### Reaching a wanted band gap in WS2 (P6_3/mmc): a scan of the biaxial strain in the (0001) plane

Calculations with LDA in ABINIT 10.8.3 are used to find the biaxial strain in the (0001) plane at which WS2 (P6_3/mmc) has a band gap of 0.72 eV, to within 0.02 eV. The calculations used crystal structures that had been relaxed beforehand with PBE+D3(BJ). At settings other than 0, +1.2, +2.4 and +3.6 %, no runs could be done.

The first run, at 0 %, gives 0.81 eV.

With the first run at the limit of the range and its value too high, only the settings on the far side were left to try. +1.2 % came next and gave 0.80 eV.

The last step went the right way but not far enough, so the next run is at +2.4 %, further on. It gives 0.72 eV.

The run at +2.4 % gives 0.72 eV, which meets the target of 0.72 eV. In total, three runs were needed.